# Adjusting the pressure to set the lattice parameter a of AlGe2SbTe5 (P3m1)

For AlGe2SbTe5 (P3m1), the question is which pressure brings the lattice parameter a to 4.1472 Å, within 0.0020 Å. Runs with rev-vdW-DF2 in VASP settle it. Only a discrete set of settings can be examined here, namely 0, 0.5, 1 and 1.5 GPa.

The search starts at 0 GPa, where the calculation gives 4.1828 Å. The value so far is too high. Since pressure usually shortens the lattice parameters, the next setting lies on the side that corrects this, and it is 0.5 GPa. It gives 4.1701 Å.

A straight line through the last two runs reaches the target at about 1.40 GPa. The nearest setting available is 1.5 GPa, which gives 4.1461 Å. This is close enough to the target, and no further run is needed.

For reference, the runs are gathered below in the sequence in which they were performed.

| pressure (GPa) | a (Å) |
|---|---|
| 0 | 4.1828 |
| 0.5 | 4.1701 |
| 1.5 | 4.1461 |